**Determination of the biaxial strain in the (001) plane that gives HfO2 (Pca2_1) a prescribed volume per atom**

The volume per atom of HfO2 (Pca2_1) depends on the biaxial strain in the (001) plane. The setting at which it reaches 11.58 Å³, within 0.03 Å³, is located here by calculations with PET-OMat-S in UPET 0.3.1. Only the settings 0, +1, +2 and +3 % are accessible to calculation.

The search begins at +3 %, where the value obtained is 11.82 Å³.

At this stage the result is too high. It is known that stretching a crystal usually gives it more volume, and the search therefore moves to +1 %, where the value is 11.41 Å³.

Drawing a straight line through the two most recent results, one expects the target at roughly +1.8 %. At +2 %, the nearest setting to this, the value is 11.59 Å³.

The deviation from the target is within the tolerance, and the search ends here.